The question addressed here is which of 8 crystals that contain rhodium has a density of states near the Fermi level of 1.32 states/eV per atom, within 0.04 states/eV per atom. The density of states near the Fermi level is calculated with r2SCAN in the unnamed code for one candidate at a time. The mean atomic mass of each candidate is already known and is listed in the table below.

```
candidate           mean atomic mass (u)
NbPtRh2 (P4/mmm)                   123.5
PdRh2 (Immm)                       104.1
LaRhSi3 (I4mm)                      65.2
PdRhO2 (R-3m)                       60.3
Cu2PtRh (P4mm)                     106.3
RhRu3 (Cu3Au type)                 101.5
NbGaRhRu (P4mm)                     91.7
PtRhRu2 (P4mm)                     125.0
```

Previous results for crystals that contain rhodium suggest a common trend: where the mean atomic mass is higher, the density of states near the Fermi level is mostly higher as well, and the search draws on this. The first candidate is PdRh2, and its density of states near the Fermi level is calculated to be 1.71 states/eV per atom. The result lies above the target, so the next candidate should have a lower mean atomic mass. This is NbGaRhRu, whose mean atomic mass is 91.7 u, and it yields 0.64 states/eV per atom. Drawing a straight line through the two most recent results places the target near a mean atomic mass of 99.6 u, so RhRu3, the closest of those left at 101.5 u, is calculated next and yields 0.92 states/eV per atom. After three runs, the search ends without a match. Taken together with the rule that guided the selection, the results so far place the wanted crystal at a mean atomic mass between 101.5 u and 104.1 u, yet none of the candidates still untried falls within that interval. The closest result obtained was that of PdRh2, at 1.71 states/eV per atom.